Adjusting share of Te replaced by Se to obtain a given bulk modulus for Te (Pm-3m)

The question is at which share of Te replaced by Se the bulk modulus of Te (Pm-3m) reaches 78 GPa, within 1 GPa. I answer it with PBEsol calculations in GPAW 26.7.0. The protocol allows runs at 0, 25, 62.5, 75 and 100 % and at no other settings.

The first run, at 0 %, gives 59 GPa. I began at the extreme setting of the range. That result fell short of the target, which leaves only the settings on one side. With 25 % I get 64 GPa. Drawing a straight line through the last two runs puts the target at roughly 95 %. I take 100 %, the nearest available, and get 82 GPa. From a straight line through the last two results, I expect the target near 83 %. At 75 %, the nearest setting I can use, the result is 76 GPa. The search ends without a match. Neighbouring settings 75 % and 100 % bracket the target of 78 GPa, yet both results stay outside the tolerance. I record 75 % as the closest, with 76 GPa, and note that linear interpolation puts the target at about 83 %.